The task is to set the strain along [100] under uniaxial stress so that the density of CaZn2Cu3 (Cmmm) is 6.324 g/cm³, give or take 0.008 g/cm³. We use r2SCAN calculations in GPAW. Only the following settings are possible for the runs: -3, -1.5, 0, +1.5 and +3 %.

We start at 0 %. The result is 6.363 g/cm³. The value so far is too high. We know that stretching a crystal usually lowers its density. So the next run used +1.5 %. It gave 6.321 g/cm³. That is close enough to the target of 6.324 g/cm³. The search stops here.